# Which of the crystals that contain yttrium reaches a target mean nearest-neighbour distance

Using PBEsol in VASP, we calculate the mean nearest-neighbour distance of 11 crystals that contain yttrium one after another until one reaches 2.648 Å within 0.020 Å. The table collects the mean atomic mass of the candidates, which we know before starting.

| candidate | structure | mean atomic mass (u) |
|---|---|---|
| YScIn2N4 | R3m | 52.44 |
| YInN2 | Cmmm | 57.94 |
| Y3H5C | P-62m | 31.53 |
| LuY2ScO6 | P-6m2 | 49.37 |
| RbYSeO | Pmm2 | 67.34 |
| YNi | Pnma | 73.80 |
| LuYPCl | R3m | 82.58 |
| Y2MgGe2 | P4/mbm | 69.48 |
| YNbC2 | R-3m | 51.46 |
| YAl2InO6 | R3 | 35.37 |
| Ba2YTaO6 | P4/mmm | 64.05 |

Earlier results for crystals that contain yttrium show that those with a higher mean atomic mass mostly have a larger mean nearest-neighbour distance, and this trend guides the choice among the candidates. A first calculation for YScIn2N4 gives 2.310 Å. To bring the value up, we select YNi, whose mean atomic mass of 73.80 u is higher, and obtain 2.658 Å. This crystal therefore matches the target of 2.648 Å, and the search stops after two runs.